Among 13 crystals that contain magnesium, one with a formation energy of −0.6454 eV/atom within 0.1000 eV/atom is searched for. Each candidate is calculated in turn with r2SCAN using VASP.

For each candidate, the mean nearest-neighbour distance from previous calculations is shown in the table below.

```
candidate           mean nearest-neighbour distance (Å)
Mg3Zn2CdS6 (Pm)                                  2.3949
La3Mg (Cu3Au type)                               3.6322
YMg2PC (P4mm)                                    2.2873
CsMgBr3 (R-3m)                                   2.9036
MgHg3Te4 (Pm)                                    2.8220
Mg2ZnAs2 (P3m1)                                  2.6073
Mg6CdHgF16 (C2/m)                                1.9967
SrMg2O3 (Immm)                                   2.1202
Mg3ZnSeS3 (Pmm2)                                 2.4166
MgGeO3 (R32)                                     1.9266
Mg2Sc3GaO8 (R-3m)                                2.0230
MgZnO2 (Cmmm)                                    1.9464
MgPbTeSe (R3m)                                   2.9370
```

Earlier results for crystals that contain magnesium show that those with a larger mean nearest-neighbour distance mostly have a higher formation energy. This is used to guide the choice of candidates.

For MgHg3Te4, the first candidate, the formation energy comes out as −0.3954 eV/atom. The result is too high. Mg2ZnAs2, whose mean nearest-neighbour distance is smaller at 2.6073 Å, follows and gives −0.6065 eV/atom. The search among the crystals ends here, since this one fulfils the condition.